# The minimum optical phonon frequency of crystals of the Cu3Au type and the search for a target value

The task here is to find, among 9 crystals of the Cu3Au type, a crystal whose minimum optical phonon frequency is 67 cm⁻¹ within 3 cm⁻¹. Each candidate is calculated in turn with PET-OMAD-S in UPET 0.3.1. We begin from the volume per atom of the candidates, taken from earlier calculations and given in the table that follows.

```
candidate  volume per atom (Å³)
La3Sn                     30.17
CaPb3                     28.75
Mg3P                      18.66
Zr3Hf                     22.02
ZnAg3                     15.88
NaHg3                     23.19
Al3Cu                     14.71
InPd3                     15.64
TaAg3                     16.97
```

For crystals of the Cu3Au type, earlier results indicate that the minimum optical phonon frequency is mostly lower where the volume per atom is larger. The choice of candidates follows this trend. We begin with InPd3, whose minimum optical phonon frequency comes out at 121 cm⁻¹. Since the value is too high, we choose CaPb3, which has a larger volume per atom of 28.75 Å³. The calculation yields 42 cm⁻¹. If the value changed linearly with the volume per atom, the target would lie at about 24.60 Å³. Of the candidates still open, NaHg3 (23.19 Å³) is the closest, and it gives 45 cm⁻¹. The result lies below the target, and we therefore turn to a crystal with a smaller volume per atom: Mg3P, whose volume per atom is 18.66 Å³. It gives 70 cm⁻¹. This value lies within the tolerance of the target, so this crystal is the one we were looking for.